A crystal with an elastic constant C33 of 303.22 GPa, within 20.00 GPa, is sought among 9 crystals of three elements. One candidate at a time is calculated with MACE-MPA-0 in MACE.

The volume per atom of each candidate is known from earlier calculations. The values are listed below.

| candidate | volume per atom (Å³) |
|---|---|
| Mg2TeS (R3m) | 28.706 |
| MgTiPd2 (P4/mmm) | 16.283 |
| FeCoNi6 (P4/mmm) | 11.072 |
| BaCaO2 (P-6m2) | 17.822 |
| Hf2MoN3 (I4/mmm) | 11.331 |
| CsTlI2 (P4/mmm) | 44.545 |
| AlIn2P3 (P3m1) | 24.527 |
| NbMo3N4 (P-6m2) | 10.242 |
| CdGeN2 (R3m) | 14.097 |

Earlier results for crystals of three elements show that those with a larger volume per atom mostly have a lower elastic constant C33. This guides the choice among the candidates.

Candidate 1 is CsTlI2. Its elastic constant C33 is 26.36 GPa. Too low a result calls for a smaller volume per atom. The candidate AlIn2P3, at 24.527 Å³, gives 142.04 GPa. The result is below the target. A smaller volume per atom is chosen next: BaCaO2, with 17.822 Å³, which gives 213.45 GPa. Since the value is too low, CdGeN2 is taken next for its smaller volume per atom of 14.097 Å³. The result is 287.37 GPa. The result agrees with the target of 303.22 GPa within the tolerance. This crystal is the one looked for.